# The Debye temperature of Mg2SiGeN4 (Pc) as a function of share of Mg replaced by Sn

We want to find the share of Mg replaced by Sn at which the Debye temperature of Mg2SiGeN4 (Pc) comes to 691.2 K, to within 20.0 K, and use SevenNet-0 calculations in SevenNet for this purpose. The calculations can only be run at the following settings: 0, 25, 50, 75 and 100 %.

Our first run is at 50 %. It gives 456.2 K. This value lies below the target. One run alone does not tell us in which direction to go, so we try 25 % next and obtain 560.8 K.

We continue in the same direction to 0 %, since the last step did not go far enough, and obtain 694.7 K. With this value inside the tolerance, the search is complete after three runs. If we interpolate between the runs, the value 691.2 K itself is reached at roughly 0.7 %.